For PbTiO3 (P4mm), we searched for the biaxial strain in the (100) plane yielding an in-plane stress of 1.9 GPa within 0.2 GPa, with each run calculated at the WC level in SIESTA. Runs can be carried out only at -1.5, -0.75, +0.75 and +1.5 %, with no intermediate settings.

The search starts at -1.5 % with a result of -3.3 GPa.

It is known that more stretching needs more tensile stress. As the value reached so far is too low, the search moves to the side this points to, where +0.75 % gives 1.4 GPa.

The last step went in the right direction but not far enough, so we continued further to +1.5 %, which gives 2.5 GPa.

The target of 1.9 GPa lies between the results for the neighbouring settings +0.75 % and +1.5 %, but neither result is within the tolerance. The closer of the two is +0.75 %, with 1.4 GPa, and a straight line between the two results reaches the target at about +1.09 %.